Exercise: finding a target mean nearest-neighbour distance among crystals of space group Cmmm

Using CP2K 2026.2 with LDA, we calculate the mean nearest-neighbour distance of 10 crystals of space group Cmmm, one at a time, looking for a value of 2.060 Å within 0.050 Å.

For every candidate, the mean atomic mass is already known and is given in the following table.

```json
[
  {"candidate": "TiGeO4", "mean atomic mass (u)": 31},
  {"candidate": "Te", "mean atomic mass (u)": 128},
  {"candidate": "Al4Sb3As", "mean atomic mass (u)": 69},
  {"candidate": "SiGeN2F2", "mean atomic mass (u)": 28},
  {"candidate": "La3Pb7", "mean atomic mass (u)": 187},
  {"candidate": "SnPb3Te4", "mean atomic mass (u)": 156},
  {"candidate": "CuSbF4", "mean atomic mass (u)": 44},
  {"candidate": "GaIn2", "mean atomic mass (u)": 100},
  {"candidate": "Al3Ag", "mean atomic mass (u)": 47},
  {"candidate": "GaAlN2", "mean atomic mass (u)": 31}
]
```

Among crystals of space group Cmmm, a higher mean atomic mass has mostly gone with a larger mean nearest-neighbour distance in earlier results. This helps us decide which candidate to try.

The first candidate is GaIn2, whose mean nearest-neighbour distance comes out at 3.079 Å. Since the value is too high, we try SiGeN2F2, whose mean atomic mass is lower at 28 u. The result is 1.844 Å. The last two results, joined by a straight line, point to a mean atomic mass near 41 u. We therefore try CuSbF4 (44 u), the nearest remaining candidate, and obtain 2.092 Å. The target of 2.060 Å is met within the tolerance, so this is the crystal we wanted.